## A target Debye temperature among crystals that contain magnesium

Here there are 10 crystals that contain magnesium, and the goal is the one whose Debye temperature comes to 133.77 K, within 20.00 K. Each candidate is calculated separately with PBE, using VASP 6.6.1. Earlier calculations provide the mean nearest-neighbour distance for all of the candidates, collected in this table:

```
candidate     structure  mean nearest-neighbour distance (Å)
Mg3Se2S            Imm2                                 2.51
MgFeCo2         Heusler                                 2.52
MgGeN2              R3m                                 1.89
Mg2AsBr             R3m                                 2.58
MgHgTe2          P6_3mc                                 2.84
MgZnCd2Se2S2       Fmm2                                 2.47
MgCd2Se3         P6_3mc                                 2.64
Mg3SnSe4          Pm-3m                                 2.84
CaMgAsI            Pmm2                                 2.76
MgZnO2             R-3m                                 2.14
```

So, going by earlier results for crystals that contain magnesium, a larger mean nearest-neighbour distance mostly means a lower Debye temperature, and that is how the candidate is chosen.

1. The first candidate is MgCd2Se3, with a Debye temperature of 195.35 K.
2. The result is too high, so a crystal with a larger mean nearest-neighbour distance comes next: CaMgAsI, with a mean nearest-neighbour distance of 2.76 Å. It gives 125.19 K.

This is the one we wanted, and the search ends after two runs.